Calculations with PET-OMat-S in UPET 0.3.1 are used to find a biaxial strain in its plane for Nb2WMoSe2S6 (single layer). At that setting, the mean nearest-neighbour distance should equal 2.460 Å within 0.001 Å. Runs are possible at -0.75, 0, +0.75 and +1.5 %, and at no other setting.

We begin at 0 %. The result is 2.456 Å. So far the result is too low. It is known that stretching a crystal usually moves its atoms apart. The search therefore moves to +1.5 %. The value there is 2.466 Å. A straight line through the last two runs reaches the target at about +0.60 %. The nearest available setting is +0.75 %. It gives 2.460 Å. The result is close enough to 2.460 Å. The search is complete after three runs.